The band gap of ZrSi2SnO8 (Immm) depends on the biaxial strain in the (001) plane. We seek the setting that gives 5.5 eV, within 0.1 eV, using calculations with HSE06@PBE in GPAW. All structures entered the calculations in the form obtained from an earlier relaxation with PBEsol. Runs may be carried out at -4.5, -3, -1.5 and 0 %, and at no other settings.

At 0 %, the initial run gives 4.3 eV.

The first run was placed at one end of the range of settings, and its result came out too low. Only settings on one side are left to try, so the search moves to -1.5 %, which gives 4.7 eV.

Drawing a straight line through the two most recent points, we expect the target at roughly -4.5 %. The closest setting we can use is -4.5 %. It gives 5.5 eV.

This lies within the tolerance of the target, and the search ends here after three runs.